**Tuning the mean nearest-neighbour distance of SiGe3 (P-4m2) by biaxial strain in the (001) plane**

Which biaxial strain in the (001) plane gives SiGe3 (P-4m2) a mean nearest-neighbour distance of 2.418 Å, within 0.003 Å? Runs with MACE-MPA-0 in MACE 0.3.16 are used to find it. Runs are available only at -3, -1.5, 0, +1.5 and +3 %.

The first setting is -3 %. It gives 2.406 Å.

The last result was too low. The next setting was chosen on the side indicated by a known effect. That effect is that stretching a crystal usually moves its atoms apart. With 0 %, the value is 2.430 Å.

A straight line through the last two runs reaches the target at about -1.5 %. The nearest available setting is -1.5 %. It gives 2.417 Å.

This value lies close enough to the target of 2.418 Å. The search is complete.